Out of 8 crystals that contain selenium, the aim was to find one with a band gap of 1.0 eV, allowing 0.1 eV. Candidates were calculated one after another with G0W0@r2SCAN in VASP. All crystal structures had been relaxed beforehand with r2SCAN. For every candidate, the mean atomic mass had been known beforehand. The table below gave it.

| candidate | structure | mean atomic mass (u) |
|---|---|---|
| CuBSe2 | I-42d | 58 |
| Zn2SeS | I-42d | 60 |
| BeCd3Se4 | P-43m | 83 |
| LiInSe2 | I-42d | 70 |
| Cd3HgSe4 | Cm | 107 |
| MgZn3Se4 | P3m1 | 67 |
| ZnCdSeS | Pmm2 | 72 |
| MgSe | zinc blende | 52 |

Earlier data on crystals that contain selenium showed a higher mean atomic mass mostly paired with a smaller band gap. The next candidate was chosen with this in mind.

The search started with MgSe. Its band gap was 4.5 eV. Since the last result was too high, a candidate with a higher mean atomic mass was taken. For Cd3HgSe4 (107 u), 1.0 eV was obtained. With the value inside the tolerance around the target of 1.0 eV, this crystal was the answer, found after two runs.